The task is to find the pressure at which Cu5AuSn6 (P-3m1) has a lattice parameter a of 4.1240 Å, within 0.0050 Å, using PBEsol in VASP. Calculations are available only at the following settings: 0, 2, 4 and 8 GPa.

At 0 GPa, the first run yields 4.1548 Å.

It is known that pressure usually shortens the lattice parameters. As the value is too high, the search moves to 4 GPa and obtains 4.0993 Å.

A linear estimate from the last two runs points to about 2.2 GPa. The closest setting available is 2 GPa, which gives 4.1256 Å.

The target of 4.1240 Å is thus met within the tolerance, and the search stops here.